Here we have 14 crystals that contain lead. We want one whose bulk modulus is 115.6 GPa, give or take 4.0 GPa. The runs use SevenNet-l3i5 in SevenNet, one candidate at a time. For each candidate, earlier calculations provide the formation energy. The following table collects them.

| candidate | formation energy (eV/atom) |
|---|---|
| TiNbPb2O6 (P4/mmm) | -2.119 |
| Si5SnPbC5 (P3m1) | 0.195 |
| SrTa2PbO6 (Fm-3m) | -2.467 |
| NbSnPb2O6 (P4/mmm) | -1.641 |
| ZnPbPF (P4/nmm) | -0.946 |
| CdPbSeS (P4/mmm) | -0.464 |
| Fe2SnPb3 (Fmm2) | 0.267 |
| Cd4PbSe5 (C2/m) | -0.497 |
| SnPb3Te3S (P4/mmm) | -0.387 |
| TiNbPb2O6 (R3m) | -2.117 |
| Pd4GePb (P-6m2) | -0.307 |
| TiSnPb2O6 (Fm-3m) | -1.826 |
| CdPbO3 (R32) | -0.949 |
| HfTiPb2O6 (Fm-3m) | -2.417 |

Among crystals that contain lead, a higher formation energy mostly goes with a lower bulk modulus. Earlier results show this. It guides our choice.

Our first choice is HfTiPb2O6. The calculated bulk modulus is 167.8 GPa.

This lies above the target. So we move to a higher formation energy. NbSnPb2O6 has -1.641 eV/atom and gives 135.6 GPa.

A linear estimate through the two most recent results gives a formation energy of about -1.159 eV/atom. Of the candidates still available, CdPbO3 lies nearest at -0.949 eV/atom, and its result is 113.0 GPa.

So this is the crystal we were looking for.